Target: volume per atom of Nb2VN3 (P-3m1) equal to 9.75 Å³ within 0.01 Å³, varying pressure. Method PBEsol, code VASP. There are no runs outside 0, 1.5, 3 and 6 GPa, so intermediate settings cannot be checked.

Starting at 0 GPa gives 9.83 Å³. The value so far is too high. Since pressure lowers the volume per atom, the next setting to try is 1.5 GPa, which gives 9.79 Å³. A straight-line estimate through the last two runs gives about 3.0 GPa. Running the nearest setting, 3 GPa, yields 9.75 Å³. That is close enough to 9.75 Å³ to be within the tolerance, so no further runs are needed.